## Finding the strain along [010] under uniaxial stress that gives Al4NiCuIr2 (Cmmm) a chosen density

Using PET-OMat-S in UPET 0.3.1, we vary the strain along [010] under uniaxial stress for Al4NiCuIr2 (Cmmm) until its density comes to 9.68 g/cm³, within 0.01 g/cm³. Keep in mind that runs can be done only at -1.2, 0, +1.2 and +2.4 %.

Starting at 0 %, we get 9.65 g/cm³. Our value is too low. It is known that stretching a crystal usually lowers its density. Following that, we try −1.2 % and obtain 9.68 g/cm³. That is close enough to the target of 9.68 g/cm³, and the search stops.